Worked exercise: screening films that contain magnesium for a given surface energy

Using SevenNet-l3i5 in SevenNet, we calculated the surface energy of one candidate at a time, looking among 11 films that contain magnesium for a value of 0.438 J/m² within 0.040 J/m².

Before the search, we gathered the mean nearest-neighbour distance of each candidate from earlier calculations:

| candidate | crystal structure | film | mean nearest-neighbour distance (Å) |
|---|---|---|---|
| MgZnSe2(10-10) | P6_3mc | 7.1 Å | 2.4354 |
| MgAl2(0001) | CdI2 type | 21.5 Å | 2.9044 |
| Mg2Si(111) | antifluorite | 3.7 Å | 2.7159 |
| Mg4ZnO5(001) | Immm | 22.6 Å | 2.0982 |
| Mg3Te2S(11-20) | P3m1 | 8.7 Å | 2.5850 |
| MgTi2O5(001) | Cmcm | 15.0 Å | 1.8713 |
| MgCuAs(001) | P4/nmm | 12.6 Å | 2.6303 |
| MgSiO3(11-20) | R-3 | 7.1 Å | 1.7794 |
| Li4Mg2GaAu(11-20) | R3m | 9.2 Å | 2.7207 |
| MgAlInO4(11-20) | R3m | 6.6 Å | 1.9213 |
| MgZn3O4(010) | Cm | 8.1 Å | 1.9465 |

For films that contain magnesium, earlier results indicated that a larger mean nearest-neighbour distance mostly went with a lower surface energy. We used this to choose among the candidates.

For the first candidate, MgTi2O5(001), the calculation gave 1.048 J/m². Since the last result was too high, a candidate with a larger mean nearest-neighbour distance was taken. For MgZnSe2(10-10) (2.4354 Å), 0.441 J/m² was obtained. This crystal fell within the tolerance, so the search was complete after two runs.